Lattice parameter a of NiSi2 (fluorite) as a function of share of Ni replaced by Pd

The aim is to find the share of Ni replaced by Pd at which NiSi2 (fluorite) has a lattice parameter a of 5.7778 Å to within 0.0200 Å. Each run is an r2SCAN calculation in the unnamed code. No settings other than 0, 25, 75 and 100 % can be run.

At 25 %, the first calculation yields 5.4909 Å. The value is too low, but a single point gives no direction. At 75 % the result is 5.6787 Å. The change was in the right direction but too small, so the next run is at 100 %. It gives 5.7708 Å. This is within the tolerance, so the search ends after three runs.